We wanted to find the biaxial strain in the (010) plane at which LuScSi2O7 (C2) had a density of 4.85 g/cm³, give or take 0.01 g/cm³. For that we ran MACE-MPA-0 in MACE 0.3.16. Only the settings -1.6, -0.8, 0, +0.8 and +1.6 % are admissible for the calculations.

We opened with a run at 0 %. It returned 4.78 g/cm³. At this point the value was too low. We knew that stretching a crystal usually lowers its density, so we moved to −0.8 %, which gave 4.82 g/cm³. From the last two runs, a linear estimate gave about −1.40 %. We could not run exactly there, so we took −1.6 % and got 4.85 g/cm³. This result was close enough to the target of 4.85 g/cm³, and the search ended after three runs.